# Looking through crystals of space group C2/m for a given Debye temperature

Among 16 crystals of space group C2/m, I searched for one with a Debye temperature of 116.6 K, within 20.0 K. The calculations used MACE-MPA-0+D3(BJ) in MACE 0.3.16, one candidate per run. Here is the volume per atom of each candidate, taken from earlier calculations.

\begin{tabular}{lr}
\hline
candidate & volume per atom (Å³) \\
\hline
Zn2Al2GaInO8 & 10.701 \\
Bi2Sb2Te5S & 31.596 \\
Sr2TaBiO6 & 14.972 \\
Al4GeO8 & 10.015 \\
Ce3ZrO8 & 12.802 \\
Ca2TaBiO6 & 14.082 \\
K2LaLuTe4 & 35.311 \\
Cs2PbSe3 & 39.955 \\
ZrHfSn2S8 & 22.890 \\
ScAl2Ag3O6 & 12.054 \\
Sc2AlAg3O6 & 12.897 \\
Ba2TaBiO6 & 16.029 \\
SrCaO4 & 13.901 \\
LuScO3 & 12.015 \\
AlInCu2O4 & 12.024 \\
LaAlAg2O4 & 14.785 \\
\hline
\end{tabular}

For crystals of space group C2/m, earlier results link the two properties in opposite directions. Those with a larger volume per atom mostly have a lower Debye temperature. I picked candidates on that basis.

The search began with ZrHfSn2S8. That gives 274.1 K.

The result is above the target. I moved to a crystal with a larger volume per atom, Bi2Sb2Te5S with 31.596 Å³. It comes out at 166.4 K.

Joining the last two results with a straight line, the target falls at a volume per atom of about 35.622 Å³. Of the remaining crystals, K2LaLuTe4 is closest, at 35.311 Å³. It gives 177.5 K.

With K2LaLuTe4, the rule of thumb failed. Other factors besides volume per atom matter here. To lower the result, Cs2PbSe3 is chosen for its larger volume per atom of 39.955 Å³. It gives 104.2 K.

This is the one. The search among the crystals stops here.